**Locating a wanted surface energy among films that contain tin**

Here the question is which of 10 films that contain tin reaches a surface energy of 0.98 J/m², within 0.03 J/m². We answer it by calculating one candidate after another with MACE-MPA-0 in MACE. The table below collects the mean nearest-neighbour distance of every candidate, taken from earlier calculations.

| candidate | crystal structure | film | mean nearest-neighbour distance (Å) |
|---|---|---|---|
| AgSnBi(11-20) | R-3m | 9.0 Å | 2.89 |
| LaAu2Sn(110) | Heusler | 5.1 Å | 3.09 |
| PtSn(11-20) | NiAs type | 6.2 Å | 2.71 |
| AuPdSn8(010) | C222 | 11.8 Å | 2.82 |
| CoNiCuSn(010) | P2_1/m | 6.4 Å | 2.52 |
| CoSn2(101) | I4/mcm | 10.4 Å | 2.63 |
| LaNi2SiSn(100) | I4mm | 8.5 Å | 2.46 |
| SnPbTeS(11-20) | R3m | 6.6 Å | 2.77 |
| CuSn4(110) | Ccce | 11.1 Å | 2.71 |
| Sn3Te2Se(10-10) | P-3m1 | 7.6 Å | 2.93 |

Earlier results indicate that, within films that contain tin, the surface energy is mostly lower where the mean nearest-neighbour distance is larger. This trend guides the selection.

A calculation for Sn3Te2Se(10-10), the first candidate, yields 0.24 J/m². That is too low, so the next candidate has a smaller mean nearest-neighbour distance: CoNiCuSn(010), at 2.52 Å. It gives 1.13 J/m². From the last two results, a linear estimate places the target at a mean nearest-neighbour distance of about 2.59 Å. We choose CoSn2(101), whose mean nearest-neighbour distance of 2.63 Å is nearest, and obtain 0.78 J/m². After three runs, the search ends without a match. The results so far and the guiding rule place the wanted crystal at a mean nearest-neighbour distance between 2.52 Å and 2.63 Å, yet none of the untried candidates falls in that range. The closest result belongs to CoNiCuSn(010), at 1.13 J/m².